At which pressure does the mean nearest-neighbour distance of ZrTiNb4N6 (C2) reach 2.144 Å, within 0.001 Å? Calculations with PBEsol in VASP 6.6.1 answer this. The accessible settings are limited to 0, 3, 6 and 9 GPa.

A first run at 3 GPa yields 2.138 Å.

The value so far is too low. Since pressure usually brings the atoms closer together, the next setting is 0 GPa, which gives 2.144 Å. The result is within the tolerance, so the search stops here, after two runs.